Using DD-RSH-CAM in VASP 6.6.1, runs on HgI (I4/mmm) are made at several values of pressure until the minimum direct gap comes to 2.4 eV, within 0.1 eV. Structural relaxation was carried out separately, with HSE06+D3, before the present calculations. Calculations could be carried out only at the following settings: 0, 0.5, 1 and 2 GPa.

At 0 GPa, the result was 2.8 eV. Because the first run was made at the extreme setting and its result was too high, the search can proceed in one direction only. The run at 0.5 GPa followed and gave 2.7 eV. According to a linear estimate based on the last two runs, the target lies at about 2.00 GPa. The nearest possible setting is 2 GPa, and it gave 2.4 eV. The result agrees with the target of 2.4 eV within the tolerance, so no further runs are needed. The search took three runs.